The target was a mean nearest-neighbour distance of 2.5224 Å, within 0.0300 Å, among 10 crystals that contain zirconium. Each candidate was calculated separately with PBE in CP2K 2026.2.

The table below gave the known mean atomic mass of each candidate.

| candidate | mean atomic mass (u) |
|---|---|
| ZrGeO4 (P2_1/m) | 38 |
| ZrHfS4 (Cmmm) | 66 |
| BaCaZr2O6 (Fm-3m) | 46 |
| ZrWSi2O8 (Pm) | 38 |
| Zr4PdPt3Si4 (Pm) | 97 |
| Zr3SnO8 (I-42m) | 43 |
| Zr2TaWSi4 (Pmmm) | 82 |
| Zr3NbN4 (Cmmm) | 53 |
| La4Zr3O12 (R-3) | 54 |
| ZrSiO4 (Pmc2_1) | 31 |

For crystals that contain zirconium, earlier results showed that the mean nearest-neighbour distance was mostly larger where the mean atomic mass was higher. The search made use of this. The search started with Zr2TaWSi4, for which the result was 2.6160 Å. This was too high, so a crystal with a lower mean atomic mass came next: La4Zr3O12, with 54 u. It gave 2.1577 Å. This was too low, so a crystal with a higher mean atomic mass came next: ZrHfS4, with 66 u. It gave 2.5221 Å. This crystal was the one sought, and no further candidates were examined.